## Pressure as a handle on the change in volume per atom of Ta2NbCo9 (P-3m1)

Using r2SCAN in VASP, we vary the pressure for Ta2NbCo9 (P-3m1) until its change in volume per atom comes to −1.9 %, within 0.1 %. Keep in mind that runs can be done only at 2.5, 5, 7.5 and 10 GPa.

Starting at 2.5 GPa, we get −0.9 %.

Starting from an extreme setting gave a value that is too high. That leaves settings on one side only, and the next run, with 7.5 GPa, gives −2.6 %.

A straight line through the two latest results hits the target at about 5.4 GPa. The closest setting is 5 GPa, with a result of −1.8 %.

This is within the tolerance, so the search ends here.

The following table gives each of these runs in turn, from first to last.

| pressure (GPa) | change in volume (%) |
|---|---|
| 2.5 | −0.9 |
| 7.5 | −2.6 |
| 5 | −1.8 |